Here 10 crystals that contain tin are searched for a longitudinal speed of sound of 3.365 km/s, within 0.100 km/s. PET-OMat-S runs in UPET take them one after another. The mean atomic mass is already known for every candidate:

| candidate | mean atomic mass (u) |
|---|---|
| Sn2TeSe (R-3m) | 111.0 |
| Cu5AgSn2 (Pmm2) | 82.9 |
| SnPb3C2 (C222_1) | 127.4 |
| Si2Ge2Sn (R3m) | 64.0 |
| Mg6SnAs (Amm2) | 42.4 |
| Si4Sn (C2/m) | 46.2 |
| ZnSnAs2 (I-42d) | 83.5 |
| Si9Sn (Cm) | 37.1 |
| TiSnPbC (P3m1) | 96.4 |
| In2Ni3Sn2 (C2/m) | 91.9 |

Earlier results for crystals that contain tin show that a higher mean atomic mass mostly goes with a lower longitudinal speed of sound. This guides the choice. A first run on Si4Sn returns a longitudinal speed of sound of 6.287 km/s. The last result is above the target, so the search moves to a higher mean atomic mass. SnPb3C2, with 127.4 u, gives 3.187 km/s. Too low. A crystal with a lower mean atomic mass comes next: TiSnPbC, at 96.4 u. It gives 3.710 km/s. The last two points suggest, on a straight line, a mean atomic mass of about 116.8 u. With 111.0 u, Sn2TeSe is the closest remaining choice, giving 3.327 km/s. The search ends here, after four runs. This crystal is the one sought.